Problem: at which pressure does the volume per atom of Cu2O (Pn-3m) reach 12.419 Å³, to within 0.030 Å³? We answer this with PET-OMat-S+D3(BJ) calculations in UPET. Keep in mind that calculations are available only at 0, 2.5, 5 and 7.5 GPa, so the answer has to be one of these settings.

We start at 0 GPa and obtain 12.657 Å³. So far the result is too high. Recall that pressure lowers the volume per atom. Following that, we try 2.5 GPa next and obtain 12.412 Å³. That is within the tolerance, which ends the search after two runs. If we interpolate between the runs, we expect precisely 12.419 Å³ at about 2.43 GPa.